For AlGa3In2N6 (P3m1), we look for the biaxial strain in the (11-20) plane at which the volume per atom equals 12.82 Å³ to within 0.03 Å³. Each run uses PET-MAD-S 1.6 in UPET 0.3.1. Only the settings -1.6, -0.8, 0, +0.8 and +1.6 % can be computed, and the search is restricted to them.

The search begins at −0.8 %, which gives 12.44 Å³. So far the result is too low. It is known that stretching a crystal usually gives it more volume. This points to 0 % as the next setting, which yields 12.57 Å³. A linear estimate from the last two runs puts the target near +1.54 %. We run at +1.6 %, the closest available setting, and obtain 12.83 Å³. This is within the tolerance, so the search stops here.